At what pressure is the lattice parameter a of GeTe (R3m) equal to 4.117 Å, within 0.005 Å? LDA calculations in SIESTA give the answer. Calculations can be done at 0, 1.5, 3 and 6 GPa and at no other setting.

The first run, at 0 GPa, gives 4.174 Å.

1.5 GPa comes next, because pressure usually shortens the lattice parameters and the value so far is too high. It gives 4.145 Å.

By a straight line through the last two points, the target lies at about 2.9 GPa. 3 GPa is the nearest setting and gives 4.117 Å.

The result lies within the tolerance, so no further run is needed.

The table below lists all runs in the order they were made.

| pressure (GPa) | a (Å) |
|---|---|
| 0 | 4.174 |
| 1.5 | 4.145 |
| 3 | 4.117 |